## Dependence of the elastic constant C12 of LiH (rock salt) on pressure

Aim: to find the pressure at which the elastic constant C12 of LiH (rock salt) reaches 19 GPa, within 1 GPa. Method: PBEsol calculations in Quantum ESPRESSO. No setting other than 0, 5, 10 and 20 GPa can be used in the runs.

Run 1, at 0 GPa, gives 10 GPa. Since the result at the extreme setting was already too low, the search continues on the one remaining side with 10 GPa, which gives 19 GPa. That lies within the tolerance, and no further runs are needed.